Pressure and the density of GeSn2Pb3 (P3m1)

Question: at which pressure does the density of GeSn2Pb3 (P3m1) reach 8.0 g/cm³, within 0.1 g/cm³? Calculations with r2SCAN in VASP answer it. Runs can be made only at 0, 2, 4 and 6 GPa. Settings in between cannot be run.

At 0 GPa, the first run gives 7.1 g/cm³. Because pressure raises the density and the current value is too low, the next setting to try is 4 GPa. This yields 7.7 g/cm³.

The last two runs define a straight line. It hits the target near 6.0 GPa. The run at 6 GPa, the nearest setting, gives 8.0 g/cm³. That meets the tolerance, and the search stops after three runs.